To find the share of Ge replaced by Si that brings the volume per atom of Ge (diamond) to 21.6 Å³ within 0.2 Å³, runs with PBEsol in VASP are made at several settings. Runs could be performed at 0, 12.5, 50, 75 and 100 % and at no other settings.

The search begins at 100 %, which gives 20.1 Å³. With the first run placed at the extreme end of the range and its result too low, the search could only move in one direction. 50 % was therefore tried next, giving 21.2 Å³. Going further in the same direction, a run at 12.5 % gives 22.4 Å³. In the end, none of the available settings is suitable. The target of 21.6 Å³ sits between the results of 12.5 % and 50 %, neither of which is close enough. The best available is 50 %, at 21.2 Å³, while linear interpolation points to about 37 %.